Which of the films that contain sulfur comes closest to the target work function

Which of 15 films that contain sulfur has a work function of 4.381 eV, within 0.100 eV? To answer this, we calculated the work function of the candidates one at a time, with PBEsol in VASP.

As a starting point, the mean nearest-neighbour distance of each candidate, obtained in earlier calculations, is given in the table below.

| candidate | crystal structure | film | mean nearest-neighbour distance (Å) |
|---|---|---|---|
| VS(001) | Pnma | 5.7 Å | 2.29 |
| Nb2CS(11-20) | P6_3/mmc | 8.2 Å | 2.23 |
| Pt2Te2SeS(11-20) | P3m1 | 5.8 Å | 2.47 |
| RbSmS2(11-20) | R-3m | 6.2 Å | 2.83 |
| LuS(001) | rock salt | 21.2 Å | 2.61 |
| NbS2(100) | rutile | 15.0 Å | 2.37 |
| Hf3Sb2S3(10-10) | P-62m | 18.7 Å | 2.55 |
| Cr2SO3(100) | – | 9 Å, S at the surface | 1.89 |
| LaS(001) | rock salt | 11.6 Å | 2.83 |
| InS(010) | Pnnm | 10.7 Å | 2.57 |
| GdYS2(001) | – | 11 Å, Gd at the surface | 2.70 |
| Pt6Te5S(010) | Cm | 5.8 Å | 2.51 |
| ZnNiS4(010) | P2_1/c | 5.7 Å | 2.18 |
| Ti2S2O(11-20) | P-6m2 | 5.0 Å | 2.14 |
| Zr4SN4O(001) | – | 8 Å, S at the surface | 2.12 |

The selection was guided by the trend seen earlier for films that contain sulfur, in which a larger mean nearest-neighbour distance mostly comes with a smaller work function. For Pt2Te2SeS(11-20), the first candidate, the work function turned out to be 5.122 eV. This is too high, so we turned next to a crystal with a larger mean nearest-neighbour distance, namely LuS(001), whose mean nearest-neighbour distance is 2.61 Å. It gave 2.462 eV. A linear estimate from the latest two points places the target at a mean nearest-neighbour distance of about 2.51 Å, and Pt6Te5S(010), whose mean nearest-neighbour distance of 2.51 Å is closest among those left, gave 4.655 eV. From a linear estimate based on the last two results we expected the target near a mean nearest-neighbour distance of 2.52 Å, so we took Hf3Sb2S3(10-10), the closest remaining candidate at 2.55 Å, and obtained 4.408 eV. This is the crystal that was sought, so the search ended here after four runs.